We ask at which pressure the volume per atom of Nb2SiC (R-3m) reaches 13.865 Å³, within 0.070 Å³, and answer with PET-MAD-S 1.6 calculations in UPET 0.3.1. Runs are available at 0, 5, 10 and 15 GPa and at no other setting, so the answer must be one of these.

We begin at 0 GPa, which gives 14.057 Å³.
So far the result is too high. We know that pressure lowers the volume per atom. This points us to 10 GPa, and the run there gives 13.430 Å³.
A straight line through the last two runs reaches the target at about 3.1 GPa. The nearest available setting is 5 GPa, which gives 13.723 Å³.
Settings 0 GPa and 5 GPa are neighbours, and their results bracket 13.865 Å³. Neither result is close enough. We report 5 GPa as the closest, at 13.723 Å³, and a linear interpolation puts the target near 2.9 GPa.